### Share of Al replaced by Ga and the onset of strong absorption of Al4C3 (R-3m)

The task is to find the share of Al replaced by Ga that brings the onset of strong absorption of Al4C3 (R-3m) to 3.67 eV. A deviation of up to 0.06 eV is accepted. We use r2SCAN in VASP. The calculations can be done at 0, 25, 87.5 and 100 % only.

We start at 0 %. The result is 3.77 eV. The search started from an extreme setting. That run gave a value that was too high. All remaining settings therefore lie on one side. The next choice was 87.5 %, which gave 2.74 eV. The target falls between the values at 0 % and 87.5 %. A run at 25 %, in between, gives 3.63 eV. The value falls within the tolerance. The search took three runs in all. Interpolation between the runs puts an exact value of 3.67 eV near 17.9 %.